# Screening crystals of three elements for a target minimum direct gap

Here the candidates are 13 crystals of three elements, and the target is a minimum direct gap of 1.139 eV within 0.050 eV. We compute it with r2SCAN in the unnamed plane-wave code for one crystal at a time. The structures used here were not relaxed with the same method: they had been relaxed with rVV10 beforehand. The mean atomic mass is already known for every candidate and is listed below.

```
candidate  structure  mean atomic mass (u)
Mo2SeS3         P3m1                    61
SnSeS             Cm                    77
CdSn3O4         P4mm                    67
AlBN2           P3m1                    16
WMoO6           Amm2                    47
AlB3N4          C2/m                    14
GeSnS2        Pmc2_1                    64
Y2Ge2O5        P-3m1                    45
GeSnS2        Pmn2_1                    64
WMoTe4          Pmma                   132
ZrSn3Se8       P-3m1                    90
ZnGeO2        P4/nmm                    43
Sn3Se2S4       P-3m1                    71
```

Earlier results for crystals of three elements show that those with a higher mean atomic mass mostly have a smaller minimum direct gap. We use this to decide which candidate to try next.

For WMoO6, the first crystal we calculate, the minimum direct gap is 1.201 eV.

The value exceeds the target. Next is Mo2SeS3, with a higher mean atomic mass, namely 61 u. The calculation gives 1.216 eV.

For Mo2SeS3 the rule of thumb fails, since its result lies further from the target. Other factors besides the mean atomic mass matter, and the search continues. To bring the value down, I picked GeSnS2 (Pmc2_1), with a higher mean atomic mass (64 u), and got 1.548 eV.

Against the expected trend, GeSnS2 (Pmc2_1) takes us further from the target. The mean atomic mass alone does not decide the outcome, and we go on. Over target, so higher mean atomic mass next. Candidate ZrSn3Se8, mean atomic mass 90 u. Result: 1.054 eV.

A straight line through the last two results puts the target at a mean atomic mass of about 86 u. Of the crystals left, SnSeS comes nearest (77 u), and it gives 1.107 eV.

This is the crystal that meets the target of 1.139 eV, so the search is complete.